The aim of this search is a band gap of 1.260 eV within 0.070 eV among 11 crystals that contain gallium. The band gap of each candidate was calculated individually with PBEsol in GPAW 26.7.0. The crystal structures had been relaxed with LDA before these calculations.

The following table lists the mean atomic mass of each candidate, which was known before the search.

| candidate | mean atomic mass (u) |
|---|---|
| AlGaIn4As6 (P3m1) | 83.79 |
| Al3GaSbAs3 (Cm) | 62.15 |
| Ga3AlAs4 (Cm) | 66.98 |
| Ga4AsP3 (Pmm2) | 55.84 |
| AlGa6InAs8 (I-42m) | 72.47 |
| AlGa3Sb4 (Pmm2) | 90.40 |
| YAlGa2N4 (Pm) | 38.92 |
| Ga3CoAu (P3m1) | 93.01 |
| GaSiGe2 (P2) | 60.77 |
| SrHfMn2Ga10 (Pmmm) | 76.66 |
| LiGaO2 (R-3m) | 27.17 |

Earlier results for crystals that contain gallium show that those with a higher mean atomic mass mostly have a smaller band gap. I used this to guide the choice of the next candidate.

1. The band gap of AlGa3Sb4, the first candidate, is 0.460 eV.
2. To raise the result, I turned to SrHfMn2Ga10, which has a lower mean atomic mass of 76.66 u. Its result is 0.000 eV.
3. The result for SrHfMn2Ga10 moved away from the target, contrary to the rule of thumb, so the mean atomic mass is clearly not the only factor. I continued the search from here. To raise the result, I turned to Ga4AsP3, which has a lower mean atomic mass of 55.84 u. Its result is 1.278 eV.

This crystal is therefore the one I was looking for.